### Search among crystals of space group F-43m for a target longitudinal speed of sound

This search runs through 16 crystals of space group F-43m one at a time, calculating the longitudinal speed of sound with PET-OMat-S in UPET, until one gives 2.896 km/s within 0.100 km/s.

From earlier calculations, the mean nearest-neighbour distance is known for each candidate. The values are:

| candidate | mean nearest-neighbour distance (Å) |
|---|---|
| TaCo4W | 2.49 |
| NbNiCu2 | 2.58 |
| MoTeS | 2.53 |
| YMgAuPb | 3.13 |
| GeSnO4 | 1.77 |
| MgCr4CoO8 | 2.01 |
| KNbCdWO6 | 2.18 |
| LaLuFe4 | 2.73 |
| Na4WMoO8 | 1.98 |
| BaLiTiH6 | 2.02 |
| ZrHfCo4 | 2.57 |
| AlNiRhRu | 2.57 |
| ZrHfAlPd | 2.89 |
| TiNi4Mo | 2.49 |
| LiNdMgHg | 3.16 |
| TiTaAlMo | 2.78 |

The choice of the next candidate follows a trend from earlier results for crystals of space group F-43m: where the mean nearest-neighbour distance is larger, the longitudinal speed of sound is mostly lower.

1. The calculation for Na4WMoO8 comes first and yields 4.619 km/s.
2. The value is too high. The candidate TaCo4W has a larger mean nearest-neighbour distance, 2.49 Å, and its result is 5.374 km/s.
3. The result for TaCo4W moved away from the target, against the rule of thumb. The mean nearest-neighbour distance alone does not decide the outcome. The search continues. Since the value is above the target, the search moves to a larger mean nearest-neighbour distance. LiNdMgHg, at 3.16 Å, yields 2.834 km/s.

This crystal is the one sought, and the search stops after three runs.